This search targets a band gap of 0.669 eV, within 0.010 eV, for PtS (P4_2/mmc), varying the biaxial strain in the (100) plane. All runs use r2SCAN in Quantum ESPRESSO 7.5. The geometries used here had been relaxed with PBEsol. Runs can be performed at 0, +0.5, +1 and +1.5 %, and at no other setting.

The first run, at 0 %, gives 0.836 eV.

The first run used the extreme setting at one end of the available range, and its value was already too high. Only settings on one side of it could therefore bring the value down, and the next run used +1 %, which gave 0.671 eV. This is within the tolerance, and the search was stopped after two runs.